**Selecting from crystals that contain mercury by bulk modulus**

Runs with MACE-MPA-0 in MACE 0.3.16 are used to find a crystal with a bulk modulus of 50.9 GPa, within 1.0 GPa. There are 12 crystals that contain mercury to choose from, and they are calculated one at a time. For each candidate, the volume per atom is already known from previous calculations. The table collects these values.

```
candidate	structure	volume per atom (Å³)
CaHg	CsCl type	27.511
Zn2Cd2HgS5	R3m	23.947
ZnHg3Se4	Cm	29.021
MgHg2Te3	P3m1	36.275
Zn5HgTeS5	P3m1	22.270
Hg3Te2Se	P3m1	35.099
Zn3HgSeS3	P3m1	22.671
Mg5HgO6	Cmmm	10.708
ZnCd2Hg3Te6	P1	35.584
Hg3Sb2P4	P-43m	26.597
ZnCdHgTe3	Cm	34.354
Cu4Hg2GePbSe2S6	Cm	22.517
```

Within crystals that contain mercury, the bulk modulus is mostly lower where the volume per atom is larger. This rule from earlier results directs the search.

The first candidate is ZnCdHgTe3. Its bulk modulus comes out as 37.2 GPa.

This result is too low. A crystal with a smaller volume per atom is therefore next. This is ZnHg3Se4, with a volume per atom of 29.021 Å³. It gives 42.2 GPa.

A straight line through the last two results puts the target at a volume per atom of about 19.742 Å³. Among the remaining candidates, Zn5HgTeS5 comes nearest, at 22.270 Å³. It gives 59.0 GPa.

By a straight line through the last two points, the target lies near a volume per atom of 25.525 Å³. Of the candidates left, Hg3Sb2P4 is closest, with 26.597 Å³. It yields 46.5 GPa.

The last two results define a straight line. It reaches the target at a volume per atom of about 25.074 Å³. Zn2Cd2HgS5 is nearest among those left, at 23.947 Å³, and it gives 54.9 GPa.

The volume per atom of the wanted crystal is expected between 23.947 Å³ and 26.597 Å³. This follows from the results so far and the rule used in the search. No untried candidate falls between these values. The search closes after five runs. The nearest result is that of Zn2Cd2HgS5, at 54.9 GPa.